Search for a target effective electron mass among crystals of space group C2

Calculations with LDA in CP2K are used to identify, among 13 crystals of space group C2, a crystal with an effective electron mass of 0.27 mₑ, within 0.02 mₑ. Candidates are taken one at a time. Values of band gap from earlier calculations are available for all candidates and are given below.

| candidate | band gap (eV) |
|---|---|
| Ga4N3F3 | 1.348 |
| Ca3Mg3N4 | 0.803 |
| Cd2AsP3 | 0.571 |
| SnC3O8 | 3.148 |
| Si2SnO6 | 3.421 |
| ScInGe2O7 | 3.015 |
| CaMg5N4 | 1.139 |
| BPS2O2 | 2.338 |
| Ca2SiGeSn2O10 | 3.273 |
| SnSiO4 | 3.187 |
| Mg8S3O5 | 1.088 |
| ScInSi2O7 | 3.590 |
| Mg2Ge2As3P | 1.028 |

The choice was guided by a trend found in earlier results for crystals of space group C2: where the band gap is larger, the effective electron mass is mostly larger as well. The first calculation, for Ca2SiGeSn2O10, yields an effective electron mass of 0.38 mₑ. To lower the result, a candidate with a smaller band gap is selected: ScInGe2O7 (3.015 eV), giving 0.39 mₑ. ScInGe2O7 does not follow the rule of thumb, as its result lies further from the target. Factors other than the band gap thus contribute. The search proceeds. Since the result is too high, BPS2O2 is chosen next for its smaller band gap of 2.338 eV. Its calculated value is 0.57 mₑ. For BPS2O2, the value departs from the target against the expected trend. This shows that other factors besides the band gap play a part. The search continues. Since the result is too high, Cd2AsP3 is chosen next for its smaller band gap of 0.571 eV. Its calculated value is 0.27 mₑ. Its value lies within the tolerance, and it is thus the crystal sought.